For TiCdCl6 (single layer) I looked for the share of Cl replaced by Br that gives a mean nearest-neighbour distance of 2.484 Å, accepting a deviation of up to 0.008 Å. The calculations were done with PBEsol in VASP. I can run the calculation at 0, 16.7, 50, 83.3 and 100 % and at no other setting.

A first calculation at 100 % yields 2.537 Å.

The first run was at the end of the setting range, and its value was too high. With only one direction left, I moved to 83.3 %, which gave 2.485 Å.

That meets the target within tolerance. I ended the search after two runs.